Among 12 crystals of space group Amm2 that contain arsenic, one with a maximum zone-centre phonon frequency without LO shift of 196.1 cm⁻¹ (tolerance 20.0 cm⁻¹) is sought. Each candidate is calculated in turn at the MACE-MPA-0 level in MACE.

Values of volume per atom for each candidate, from earlier calculations, are listed below.

\begin{tabular}{lr}
\hline
candidate & volume per atom (Å³) \\
\hline
Li4Mn4As3P & 14.6 \\
CrW2As2C & 14.0 \\
Ba8Pb2AsP & 42.2 \\
Al2B2AsN3 & 13.3 \\
Li4Fe4As3P & 14.2 \\
HfRh3Ir3As4 & 15.9 \\
Al3BSb2As2 & 23.5 \\
InAs3Se2O4 & 15.4 \\
Ga3InSb3As & 30.0 \\
Al2GaInSbAs3 & 26.4 \\
AlGa3Sb3As & 28.2 \\
Ag8SbAs3 & 19.9 \\
\hline
\end{tabular}

For crystals of space group Amm2 that contain arsenic, earlier results indicate that a larger volume per atom mostly goes with a lower maximum zone-centre phonon frequency without LO shift. The next candidate is chosen on this basis. For Al2B2AsN3, the first candidate, the calculated maximum zone-centre phonon frequency without LO shift is 1105.9 cm⁻¹. The result exceeds the target. The next candidate has a larger volume per atom: Ga3InSb3As (30.0 Å³), which gives 206.3 cm⁻¹. With this result the target of 196.1 cm⁻¹ is met. This is the crystal sought.